### The formation energy of crystals that contain molybdenum: locating a match

Among 8 crystals that contain molybdenum, which one has a formation energy of -0.6252 eV/atom (within 0.0200 eV/atom)? We compute candidates singly with PBEsol in VASP.

Earlier calculations give the volume per atom of each candidate, as the following table lists.

| candidate | structure | volume per atom (Å³) |
|---|---|---|
| OsMo3 | Pm-3n | 15.1 |
| Ni3Pt2MoSi6 | P4mm | 12.9 |
| HfNbMo2C2 | P3m1 | 13.4 |
| HfMo4CN4 | Imm2 | 10.4 |
| TaMo3N4 | P2/m | 10.0 |
| NbMoN | P3m1 | 12.8 |
| AlMo3 | Pm-3n | 14.9 |
| ZrMoSnC | Pmm2 | 18.7 |

Among crystals that contain molybdenum, a larger volume per atom mostly goes with a higher formation energy, according to earlier results. This guides our choice of candidates.

1. ZrMoSnC comes first. Its formation energy is 0.6903 eV/atom.
2. The result exceeds the target. Next comes HfMo4CN4, whose volume per atom is smaller at 10.4 Å³, and it yields -0.6067 eV/atom.

That matches the target -0.6252 eV/atom within the tolerance, and the search stops at this crystal after two runs.